Data on MgZnO2 (Pm): share of Zn replaced by Cd and the resulting lattice parameter b

The aim is to find the share of Zn replaced by Cd at which the lattice parameter b of MgZnO2 (Pm) reaches 3.32 Å, to within 0.01 Å. The lattice parameter b is calculated with MACE-MPA-0 in MACE 0.3.16. Calculations are available only at the following settings: 0, 33.3, 66.7 and 100 %.

Starting at 66.7 %, the result is 3.37 Å.

Too high so far. To find out which way to move, a second run is made at 33.3 %, and it yields 3.32 Å. As this falls within the tolerance, the search is complete.